The question in this part is which of 13 crystals of space group I-4m2 has a maximum zone-centre phonon frequency without LO shift of 396.97 cm⁻¹, within 20.00 cm⁻¹, where the maximum zone-centre phonon frequency without LO shift is calculated for one candidate at a time with PET-OMat-S in UPET 0.3.1. The table below gives the bulk modulus for each candidate, taken from earlier calculations.

```
candidate    bulk modulus (GPa)
LaMnCrGe2                 76.58
Hg5TeS4                   45.07
Ti2V2CN                  154.52
Cd2HgSe2S                 45.49
SiGe9                     58.18
Al2InSb2As                49.12
AlGa2In2Sb5               41.40
AlGa2In2As5               55.64
AlGa2SbP2                 64.19
Si5Ge2C3                 126.51
AlGa2In2P5                69.49
In3AsP2                   53.97
BaCoNiAs2                 63.82
```

Since earlier results for crystals of space group I-4m2 show that a higher bulk modulus generally comes with a higher maximum zone-centre phonon frequency without LO shift, this was used as a guide in the search.

The first candidate is Cd2HgSe2S, whose maximum zone-centre phonon frequency without LO shift comes out as 235.07 cm⁻¹. Because the last result is too low, AlGa2In2P5 was taken next, as its bulk modulus of 69.49 GPa is higher, and the calculation gives 425.07 cm⁻¹. The last two results give a straight line that reaches the target at a bulk modulus of roughly 65.94 GPa, and AlGa2SbP2, whose bulk modulus of 64.19 GPa is nearest among those left, gives 399.98 cm⁻¹. This is close enough to the target of 396.97 cm⁻¹, so this crystal is the one that was sought, found after three runs.